### Crystals of space group R-3m: picking one by its density

Which of these 13 crystals of space group R-3m has a density of 9.39 g/cm³, within 0.50 g/cm³? We find out by running OFR2 in VASP on one candidate at a time.

We already know the mean atomic mass of every candidate, so we list it here:

```
candidate  mean atomic mass (u)
InCd2N                       88
MgSn2As2                     82
MgSn2P2                      65
BSb                          66
Hf2Al3Ni                     83
Ta5Nb                       166
BP                           21
MgCN2                        16
SrCN2                        32
BAs                          43
CdCN2                        38
Hf2Al3Pd                     91
Pd5Pt3                      140
```

We lean on a trend from earlier results. In crystals of space group R-3m, the ones with a higher mean atomic mass mostly show a higher density, and that tells us where to look.

The first candidate is CdCN2, which gives 4.81 g/cm³. That is too low, so we pick a crystal with a higher mean atomic mass: InCd2N, at 88 u, which gives 7.93 g/cm³. Since we're below the target, we try Hf2Al3Pd, with its higher mean atomic mass of 91 u. It gives 9.06 g/cm³. This crystal fits 9.39 g/cm³, and the search ends here after three runs.